The volume per atom of GaAlN2 (P3m1) should reach 10.733 Å³, within 0.030 Å³. The biaxial strain in the (0001) plane needed for this is found from r2SCAN calculations in VASP. Calculations are available only at the following settings: -2, -1, 0, +1 and +2 %.

The first run, at 0 %, gives 10.914 Å³.

The value so far is too high. Since stretching a crystal usually gives it more volume, the next run uses -1 %, which gives 10.751 Å³.

The target of 10.733 Å³ is thus met within the tolerance, and the search stops here.